The question here is at which strain along [010] under uniaxial stress the band gap of YAl2N3 (Cmc2_1) reaches 4.465 eV, within 0.007 eV, and calculations with GLLB-SC in GPAW are used to answer it. The crystal structures used here had been relaxed beforehand with PBEsol. The calculations, however, can be carried out only at the settings -2, -1, 0, +1 and +2 %, and the answer must therefore be sought among these values.

At 0 %, the starting point, the result is 4.542 eV. This is too high, and since a single run does not show which way to go, a second run is made at −1 %. It gives 4.504 eV.

A straight line through the last two runs reaches the target at about −2.0 %. The nearest available setting is −2 %, which gives 4.468 eV. With this value inside the tolerance, the search comes to an end.